## Finding the share of In replaced by Ga that gives In2AsP (P-4m2) the wanted lattice parameter a

The question here is at which share of In replaced by Ga the lattice parameter a of In2AsP (P-4m2) reaches 4.28 Å, within 0.02 Å. I answer it with calculations using SevenNet-0 in SevenNet 0.13.0. The calculations can be set up at 0, 25, 50, 75 and 100 %, and at no other settings.

The run at 100 % comes out at 3.96 Å. The value from the first run, taken at an end of the range, was too low. The settings left to try all lie on the same side of it. Of these, 50 % is next, with a result of 4.13 Å.

A linear estimate from the last two points puts the target near 6 %. I run at 0 %, the closest setting, and get 4.28 Å. This meets the target of 4.28 Å within the tolerance, which ends the search.